At what biaxial strain in its plane does HfSnTe2Se2 (single layer) reach a film height of 3.293 Å, to within 0.010 Å? To find out, we run PET-MAD-S 1.6 calculations in UPET at several settings. Only the following settings are available for runs: -3, -1.5, 0, +1.5 and +3 %.

Our first setting is 0 %, which gives 3.341 Å. That is too high, and one run does not tell us which way to go, so we try +1.5 % next. It gives 3.287 Å. That is close enough to 3.293 Å, and the search ends after two runs. An interpolation between the calculated points puts exactly 3.293 Å at around +1.33 %.